### Screening indium-doped crystals that contain oxygen by their change in volume per atom

Which of these 13 indium-doped crystals that contain oxygen has a change in volume per atom of -1.2 %, within 0.2 %? The change in volume per atom is calculated for one candidate at a time with r2SCAN+D3(BJ)-ATM in the unnamed plane-wave code. From earlier calculations, we already know the distance to the site's neighbours of every candidate. The table lists them.

```
candidate  crystal structure                      defect  mean distance to neighbours (Å)
CdSnO3                   R-3  In-doped, cell of 40 atoms                             2.24
Sc2Ge2O7                C2/m  In-doped, cell of 33 atoms                             2.01
La2MgGeO6                R-3  In-doped, cell of 40 atoms                             2.09
Sr3V2O8                 R-3m  In-doped, cell of 26 atoms                             2.69
MgSiO3                  Cmcm  In-doped, cell of 60 atoms                             2.07
ScVO4                 I4_1/a  In-doped, cell of 24 atoms                             2.07
ZnAg2SiO4                 Pc  In-doped, cell of 32 atoms                             2.06
GeO2                    Pbcn  In-doped, cell of 24 atoms                             2.10
ZrGeO4                P4/nbm  In-doped, cell of 24 atoms                             2.04
Mg5ZnO6                 Amm2  In-doped, cell of 48 atoms                             2.14
MgWO4                   P2/c  In-doped, cell of 24 atoms                             2.16
ZrO2                  P2_1/c  In-doped, cell of 48 atoms                             2.22
ZnGeO3                   R3c  In-doped, cell of 40 atoms                             2.07
```

For indium-doped crystals that contain oxygen, the distance to the site's neighbours and the change in volume per atom have mostly moved in opposite directions in earlier results. So we pick candidates with that in mind.

1. First up is In-doped Sc2Ge2O7, with a change in volume per atom of 3.3 %.
2. That is too high, so next is a crystal with a larger distance to the site's neighbours. This is In-doped ZrO2, at 2.22 Å, and it gives 0.6 %.
3. Since the result is too high, we turn to In-doped CdSnO3, which has a larger distance to the site's neighbours (2.24 Å). It gives 0.3 %.
4. The result is too high. We move to In-doped Sr3V2O8, whose distance to the site's neighbours is larger at 2.69 Å, and get -1.2 %.

This is the crystal we were looking for, so the search stops here.